The aim is to find the thickness of a film with (001) faces at which Co2Pd (Immm) reaches a density of states near the Fermi level of 1.660 states/eV per atom, to within 0.030 states/eV per atom. We use PBEsol calculations, run in VASP. The workflow supports runs at 4, 7.9, 11.9 and 15.8 Å and at no other settings.

The first run, at 11.9 Å, gives 1.147 states/eV per atom. The result is too low, and with just one run the direction is unclear. We therefore try 7.9 Å, which gives 1.148 states/eV per atom. The last step went the right way but not far enough, so we go further, to 4 Å. That gives 1.662 states/eV per atom. That is inside the tolerance for a target of 1.660 states/eV per atom, so we stop after three runs.